The task is to find, among 10 crystals that contain bismuth, a crystal whose formation energy is -1.230 eV/atom, with a tolerance of 0.100 eV/atom. Each candidate is calculated in turn using PBE in Quantum ESPRESSO. Each candidate's mean nearest-neighbour distance, known from earlier work of this kind, is given in the table that follows.

| candidate | mean nearest-neighbour distance (Å) |
|---|---|
| LaSc2BiO6 (P3m1) | 2.203 |
| PdBi (R-3m) | 2.908 |
| GeBi2Te2Se2 (Imm2) | 2.787 |
| BiS2 (C2/m) | 2.444 |
| CrBiPO (P4/nmm) | 2.342 |
| La2RuBiO6 (R3) | 2.174 |
| Hf6W6Bi3Sb (R3) | 2.760 |
| NaBiF4 (R-3m) | 2.367 |
| CrBiO3 (P4mm) | 2.023 |
| NaBiO2 (P2_1/m) | 2.216 |

The choice is guided by earlier results for crystals that contain bismuth, in which those with a larger mean nearest-neighbour distance mostly have a higher formation energy as well.

For the first candidate, PdBi, the formation energy comes out at -0.140 eV/atom. Since the value exceeds the target, the next candidate should have a smaller mean nearest-neighbour distance. This is BiS2, at 2.444 Å, which yields -0.276 eV/atom. That is too high, so the next candidate is a crystal with a smaller mean nearest-neighbour distance: La2RuBiO6, whose mean nearest-neighbour distance is 2.174 Å. It gives -2.092 eV/atom. From the last two results, a straight line suggests a mean nearest-neighbour distance of about 2.302 Å. The remaining candidate closest to this is CrBiPO (2.342 Å), giving -0.548 eV/atom. Assuming a straight line through the last two results gives an estimated mean nearest-neighbour distance of 2.268 Å. Of the candidates still open, NaBiO2, with 2.216 Å, is closest. It gives -1.237 eV/atom. This is the crystal that was sought, so the search stops after five runs.